## Screening crystals with the cubic perovskite structure that contain oxygen by density

Out of 12 crystals with the cubic perovskite structure that contain oxygen, we look for one with a density of 5.8 g/cm³, within 0.1 g/cm³, and compute the density one candidate at a time with MACE-MPA-0 in MACE 0.3.16.

For each candidate, the mean atomic mass is already known. Here it is:

| candidate | mean atomic mass (u) |
|---|---|
| CaPbO3 | 59.05 |
| LaCrO3 | 47.78 |
| LiNbO3 | 29.57 |
| SrSnO3 | 50.87 |
| PbZrO3 | 69.28 |
| KBiO3 | 59.21 |
| RuPbO3 | 71.25 |
| HfGeO3 | 59.82 |
| ZrSnO3 | 51.59 |
| ScBiO3 | 60.39 |
| YTiO3 | 36.95 |
| TiSnO3 | 42.91 |

We lean on a trend from earlier results. In crystals with the cubic perovskite structure that contain oxygen, the ones with a higher mean atomic mass mostly show a higher density, and that tells us where to look.

We start with HfGeO3, and its density comes out at 7.2 g/cm³. That lands too high. We choose LaCrO3, which has a lower mean atomic mass of 47.78 u, and get 6.5 g/cm³. Fitting a straight line to the last two results, we land at a mean atomic mass of roughly 35.74 u. Among those left, YTiO3 is closest with 36.95 u, and it gives 5.2 g/cm³. The linear estimate from our last two results points to a mean atomic mass of about 41.95 u. We take TiSnO3, nearest at 42.91 u, and get 5.8 g/cm³. That matches what we want, so this crystal is our answer.